### Si6GeSn (P-42m): volume per atom against share of Si replaced by Pb

For Si6GeSn (P-42m), the volume per atom depends on the share of Si replaced by Pb. Using PET-OMAD-S in UPET 0.3.1, we search for the share of Si replaced by Pb that gives 24.275 Å³, within 0.800 Å³. Consider only 0, 16.7, 50, 83.3 and 100 %, since runs at any other setting are not possible here.

Start with 0 %. The result is 21.879 Å³.

At the outermost setting the value is too low. The remaining candidates all lie on one side, and the next is 16.7 %. This run gives 24.018 Å³.

Since this agrees with the target 24.275 Å³ within the tolerance, the search stops here.